At which biaxial strain in the (0001) plane does the mean nearest-neighbour distance of Ni3Pd3Si2Ge (P-6) reach 2.3798 Å, within 0.0009 Å? This is answered with PBEsol calculations in VASP 6.6.1. The available settings are 0, +0.8, +1.6 and +2.4 %. Runs at other values are not possible.

The first run, at 0 %, gives 2.3676 Å.
The value so far is too low. Since stretching a crystal usually moves its atoms apart, the next setting should lie on the side that corrects this, so the next run uses +0.8 %. It gives 2.3737 Å.
Drawing a straight line through the last two points puts the target near +1.60 %. We run at +1.6 %, the closest setting, and get 2.3798 Å.
That is close enough to the target 2.3798 Å, and the search ends after three runs.